The task is to find one of 14 crystals that contain scandium whose effective hole mass is 0.428 mₑ, within 0.070 mₑ. The effective hole mass is obtained from calculations with GLLB-SC in GPAW, made for a single candidate at a time. The geometries on which these values rest were obtained earlier by relaxation with r2SCAN.

Earlier calculations provide the minimum direct gap for every candidate, as collected below.

| candidate | structure | minimum direct gap (eV) |
|---|---|---|
| ScTlSe2 | R-3m | 2.239 |
| ScAlGaInAs4 | Pm | 1.214 |
| YScInN3 | I4mm | 2.274 |
| Sc2Al3BN6 | Cm | 5.081 |
| Y2Sc3Al3N8 | Cm | 2.732 |
| MgSc4ZnO8 | F-43m | 6.549 |
| Sc2TeS2 | Immm | 2.394 |
| Sc3AlN4 | P-43m | 4.647 |
| ScAlN2 | Pca2_1 | 3.693 |
| Sc2GaN3 | I4/mmm | 2.009 |
| Sc3AlN4 | C2/m | 1.755 |
| YScInN3 | C2/m | 2.950 |
| KScHf2O6 | Amm2 | 6.816 |
| YScIn2N4 | Cm | 2.366 |

Earlier results for crystals that contain scandium show that those with a larger minimum direct gap mostly have a larger effective hole mass as well, and this guides the choice among the candidates.

The first candidate is YScIn2N4, whose effective hole mass comes out as 0.688 mₑ. This is too high, so a crystal with a smaller minimum direct gap comes next: Sc3AlN4 (C2/m), whose minimum direct gap is 1.755 eV. It gives 0.482 mₑ. This meets the target 0.428 mₑ within the tolerance, and the search among the crystals concludes after two runs.